### Finding the biaxial strain in the (10-10) plane that gives InCuO2 (R-3m) a chosen minimum direct gap

At which biaxial strain in the (10-10) plane does the minimum direct gap of InCuO2 (R-3m) reach 0.69 eV, within 0.01 eV? Calculations with PBE in VASP answer this. Calculations are available only at -1.6, -0.8, 0 and +0.8 %.

Starting at 0 %, the value is 0.59 eV. A second run is needed to find the direction, as the value is too low. At −0.8 % it gives 0.64 eV. By a straight line through the last two points the target lies at about −1.60 %. The run at −1.6 %, nearest to it, gives 0.69 eV. This is within the tolerance, so the search ends after three runs.